To find the biaxial strain in the (001) plane that gives Mg3Hg2Se5 (I-4m2) a mean nearest-neighbour distance of 2.604 Å (within 0.001 Å), I ran a series of PBEsol calculations in VASP 6.6.1. Of all the settings one might want, only -0.75, 0, +0.75 and +1.5 % can actually be computed.

Starting at 0 %, the calculation gives 2.598 Å. So far the result is too low, and because stretching a crystal usually moves its atoms apart, the search moves to +0.75 %. That run gives 2.601 Å.

A straight line through the last two runs reaches the target at about +1.50 %. The nearest available setting is +1.5 %, which gives 2.604 Å. That is within tolerance of the target, so the search stops here.

Below is a summary of the runs discussed so far, listed in the order they were done.

```
strain (%)	mean nearest-neighbour distance (Å)
0	2.598
0.75	2.601
1.5	2.604
```